The task is to find the biaxial strain in the (001) plane at which the band gap of SrClF (P4/nmm) reaches 6.124 eV, within 0.010 eV. We answer this with revPBE calculations in GPAW 26.7.0. Structure relaxation was done beforehand, using PBEsol. The settings we are able to run are -2.4, -1.2, 0, +1.2 and +2.4 %, and no others.

At 0 %, our first calculation gives 6.066 eV. Since the value is too low and one run gives no direction, we try -2.4 % next, which gives 5.964 eV. The linear estimate from the last two runs is about +1.4 %. At +1.2 %, the nearest available setting, we get 6.120 eV. This value is close enough to the target, and we stop after three runs.

To keep track of what was done, the runs are summarised here in the order they were made.

| strain (%) | band gap (eV) |
|---|---|
| 0 | 6.066 |
| -2.4 | 5.964 |
| 1.2 | 6.120 |